**Finding the biaxial strain in the (111) plane that gives C (diamond) a target volume per atom**

Aim: find the biaxial strain in the (111) plane at which C (diamond) has a volume per atom of 5.57 Å³, within 0.01 Å³, using PBEsol in VASP. The only available settings are -1, -0.5, 0, +0.5 and +1 %.

The first run, at -1 %, gives 5.52 Å³. Stretching a crystal usually gives it more volume. With the current value too low, the next setting is 0 %, which yields 5.62 Å³. The linear estimate from the last two runs is about -0.50 %, so the next run is at -0.5 %, the nearest setting: 5.57 Å³. With this result inside the tolerance, the search is complete.